This search looks for the biaxial strain in the (11-20) plane that gives Mg2TeS (P3m1) a density of 3.112 g/cm³. The tolerance is 0.007 g/cm³. Each run uses PBE in Quantum ESPRESSO. The search is limited to -2.4, -1.2, 0, +1.2 and +2.4 %. Runs cannot be made at any other setting.

The search starts at +1.2 %. The result is 3.014 g/cm³. So far the result is too low. Since stretching a crystal usually lowers its density, the search moves to -1.2 %. That run gives 3.090 g/cm³. The last two runs suggest, on a straight line, a setting of about -1.9 %. The nearest available one is -2.4 %. At -2.4 %, the value is 3.125 g/cm³. No setting meets the target. Its value, 3.112 g/cm³, falls between the results for -2.4 % and -1.2 %. These two settings are neighbours. Both miss by more than the tolerance. -2.4 % comes closest, with 3.125 g/cm³. Linear interpolation puts the target at about -2.0 %.